**Finding the biaxial strain in the (001) plane that gives Ba2CuO3 (Immm) the wanted volume per atom**

I am searching for the biaxial strain in the (001) plane that brings the volume per atom of Ba2CuO3 (Immm) to 16.737 Å³, within 0.040 Å³. Each run is an LDA calculation in Quantum ESPRESSO. I can only run the calculations at 0, +1.2, +2.4 and +3.6 %.

Starting at 0 %, I get 16.212 Å³. So far the result is too low. I know that stretching a crystal usually gives it more volume, so the next setting to try was +1.2 %. It gave 16.463 Å³. Drawing a straight line through the last two points puts the target near +2.5 %. At +2.4 %, the nearest available, the result is 16.723 Å³. +2.4 % gives 16.723 Å³ and meets the target of 16.737 Å³. Total: three runs.